We now ask at which pressure the maximum zone-centre phonon frequency without LO shift of TiS2 (rutile) reaches 445 cm⁻¹, to within 2 cm⁻¹, and we answer this with calculations using HSE06 in the unnamed code. The only settings at which we can run the calculation are 0, 2, 4 and 6 GPa.

Our first run is made at 0 GPa and returns 413 cm⁻¹.

A value that is too low at an end of the range tells us which way to go, since settings exist on one side only. The next step is 2 GPa, and this run gives 425 cm⁻¹.

The straight line through the two most recent runs crosses the target at about 5.3 GPa. Taking the closest available setting, 6 GPa, we find 446 cm⁻¹.

That falls within the tolerance, so no further runs are needed, and the search is complete after three runs.